The goal is a volume per atom of 11.472 Å³, within 0.200 Å³. The candidates are 10 crystals of two elements. We compute them one by one using EAM in LAMMPS 22 Jul 2025.

The mean atomic mass is available for all candidates. Here are the values:

```
candidate,mean atomic mass (u)
FeCu2 (fluorite),60.98
W2Mo (Fmmm),154.54
Ni3Au (Pmmm),93.26
Fe3Co (Pmma),56.62
AgAu2 (P-3m1),167.27
Ni4Pt (C2/m),85.97
Ag3Au (P-6m2),130.15
AlCu5 (C2/m),57.45
TiAg (CsCl type),77.87
FePd9 (P-6m2),101.36
```

Here is a rule of thumb for crystals of two elements. When the mean atomic mass is higher, the volume per atom is mostly larger, too. Earlier results support this, and we use it to choose. Take Ag3Au first. It gives 17.037 Å³. The value is above the target. Next comes a crystal with a lower mean atomic mass: AlCu5, at 57.45 u. Its result is 12.110 Å³. Too high. We move to Fe3Co, whose mean atomic mass is lower at 56.62 u. That gives 11.552 Å³. That result falls inside the tolerance. The search ends here with this crystal, after three runs.